The in-plane stress of ZrO2 (Pca2_1) as a function of biaxial strain in the (001) plane: work so far

We want to find the biaxial strain in the (001) plane at which the in-plane stress of ZrO2 (Pca2_1) comes to −10.0 GPa, to within 0.9 GPa, using r2SCAN calculations in VASP. The setup allows runs at -2, -1, +1 and +2 % only, and nothing in between.

At +2 %, the starting point, the result is 7.6 GPa. Our current value was too high. Physics helps here: more stretching needs more tensile stress. That fixes the side of the next setting, −1 %, and the run there gave −4.8 GPa. A straight line through the last two runs reaches the target at about −2.3 %. The nearest setting available is −2 %, and it gives −9.8 GPa. That result falls inside the tolerance, and the search ends after three runs.

The table below lists all runs described above, in the order in which they were made.

```
strain (%)  in-plane stress (GPa)
2                             7.6
−1                           −4.8
−2                           −9.8
```